We want to know at which biaxial strain in the (001) plane the volume per atom of LaSb2 (Cmce) reaches 30.09 Å³, within 0.08 Å³. We answer this with PET-OMat-S calculations in UPET. Runs are available at -2.4, -1.2, 0, +1.2 and +2.4 % and at no other settings.

Starting at +1.2 %, we get a result of 31.29 Å³.

The value obtained so far is too high. Since stretching a crystal usually gives it more volume, the next run uses 0 %, which gives 30.91 Å³.

Fitting a straight line through the last two runs, we expect the target near -2.6 %. The closest setting available is -2.4 %, and there the result is 30.07 Å³.

That is within the tolerance, and the search stops here, after three runs in total.